# Screening crystals that contain barium for a target formation energy

The search covers 11 crystals that contain barium. The target is a formation energy of -0.450 eV/atom with a tolerance of 0.080 eV/atom, and each candidate is calculated singly with PBE in VASP 6.6.1. The starting point is the volume per atom of each candidate, taken from earlier calculations. The table lists them.

```
candidate      structure  volume per atom (Å³)
Ba2Zn3PbO6            C2                 17.05
BaMn2PbO6          P-6m2                 13.62
BaMgCl2F2           R-3m                 23.03
BaMgTeSe             R3m                 31.64
BaCaAl4Si2Pb2       P3m1                 26.25
Ba3Al3SiGe2          R32                 28.36
BaGaSnH             P3m1                 24.64
Ba2BiSbO6            R-3                 16.15
Ba3Ni4P4            Immm                 22.89
Ba2Co3As2P2         Ibam                 22.74
BaHf2PbO6         P4/mmm                 14.58
```

In crystals that contain barium, the formation energy has mostly increased with the volume per atom in earlier results. The search relies on this tendency when choosing candidates.

For the first candidate, Ba2BiSbO6, the formation energy is -2.035 eV/atom. Since the result is too low, a candidate with a larger volume per atom is chosen. BaCaAl4Si2Pb2 has a volume per atom of 26.25 Å³ and gives -0.144 eV/atom. The last two results define a straight line that meets the target at a volume per atom near 24.62 Å³. The candidate BaGaSnH, with 24.64 Å³, comes closest. The calculation gives -0.517 eV/atom. With this result the sought crystal is found. The search is complete.